In this search, the setting that changes is the pressure, and the goal is a band gap of 1.913 eV for Li2TaPO6 (P4/m), within 0.007 eV. All runs use PBE in VASP. Only the following settings can be computed: 0, 2, 4 and 8 GPa.

We begin at 0 GPa, which gives 1.838 eV.

The first run already used a setting at one end of the available range, and its result came out too low. That leaves only settings on one side to try, so the next run uses 4 GPa. It gives 1.912 eV. At 4 GPa we get 1.912 eV, close enough to 1.913 eV. The search is complete after two runs.